### Searching crystals that contain germanium for a given maximum zone-centre phonon frequency without LO shift

Among 8 crystals that contain germanium, we look for one with a maximum zone-centre phonon frequency without LO shift of 179 cm⁻¹ ± 30 cm⁻¹. Candidates are calculated one by one with RPBE in SIESTA.

The mean atomic mass of each candidate is already known:

\begin{tabular}{lrr}
\hline
candidate & structure & mean atomic mass (u) \\
\hline
ZrGe2Sn & P-4m2 & 88.80 \\
CoGe & P2\_13 & 65.78 \\
Ge2SnPb & P-4m2 & 117.79 \\
Mg2GeSe3 & P-3m1 & 59.69 \\
Si3GeO8 & Cmmm & 23.74 \\
MgGeN2 & P3m1 & 31.24 \\
CdGeN2 & P3m1 & 53.26 \\
SiGeO4 & F-43m & 27.45 \\
\hline
\end{tabular}

Guide: among crystals that contain germanium, earlier results link a higher mean atomic mass with a lower maximum zone-centre phonon frequency without LO shift in most cases.

The first candidate is MgGeN2. Its maximum zone-centre phonon frequency without LO shift comes out as 762 cm⁻¹. To lower the result, the next crystal has a higher mean atomic mass: ZrGe2Sn, 88.80 u, giving 217 cm⁻¹. The result is above the target. A higher mean atomic mass is needed, so Ge2SnPb (117.79 u) comes next and gives 196 cm⁻¹. This crystal meets the target 179 cm⁻¹, and the search ends.